At which biaxial strain in the (0001) plane does the band gap of MgZnO2 (R3m) reach 3.212 eV, within 0.005 eV? Calculations with G0W0@PBEsol in VASP 6.6.1 answer this. The crystal structures had been relaxed with PBE before these calculations. Only the settings 0, +0.5, +1 and +1.5 % are available for runs.

We start at 0 %. The result is 3.249 eV.

The search started from an extreme setting. That run gave a value that was too high. All remaining settings therefore lie on one side. The next choice was +1 %, which gave 3.197 eV.

The last two runs suggest, on a straight line, about +0.71 %. So the next run is at +0.5 %, the nearest setting. It gives 3.224 eV.

No setting meets the target of 3.212 eV. It falls between the results for +0.5 % and +1 %, which are neighbours. Both miss the tolerance. +0.5 % comes closest, at 3.224 eV. Linear interpolation places the target near +0.72 %.